Question: which of 14 crystals of space group P6_3/mmc has a maximum zone-centre phonon frequency without LO shift of 564.64 cm⁻¹, within 20.00 cm⁻¹? The maximum zone-centre phonon frequency without LO shift is calculated for one candidate at a time, with CHGNet 0.3.0 in the chgnet package.

Each candidate already has a calculated mean nearest-neighbour distance. These are:

| candidate | mean nearest-neighbour distance (Å) |
|---|---|
| Li3P | 2.49 |
| Ca | 3.91 |
| Sr | 4.26 |
| AlCuO2 | 1.89 |
| Ge | 2.49 |
| InC | 2.27 |
| LiNbS2 | 2.52 |
| ScAl3C3 | 2.07 |
| CaGa2P2 | 2.53 |
| Si | 2.36 |
| NbC | 2.16 |
| Al | 2.84 |
| TaC | 2.15 |
| Ti2InC | 2.36 |

Guide for the choice: in earlier results for crystals of space group P6_3/mmc, a larger mean nearest-neighbour distance mostly comes with a lower maximum zone-centre phonon frequency without LO shift.

Starting with Li3P, the maximum zone-centre phonon frequency without LO shift comes out at 432.69 cm⁻¹. To bring the value up, ScAl3C3 is chosen (mean nearest-neighbour distance 2.07 Å, smaller). Result: 704.88 cm⁻¹. A straight line through the last two results puts the target at a mean nearest-neighbour distance of about 2.29 Å. Nearest among those left is InC (2.27 Å), which gives 438.80 cm⁻¹. Linear estimate: target at a mean nearest-neighbour distance near 2.18 Å. Of the remaining candidates, NbC at 2.16 Å comes closest. Result: 571.08 cm⁻¹. This crystal fits the target, and the search ends after four runs.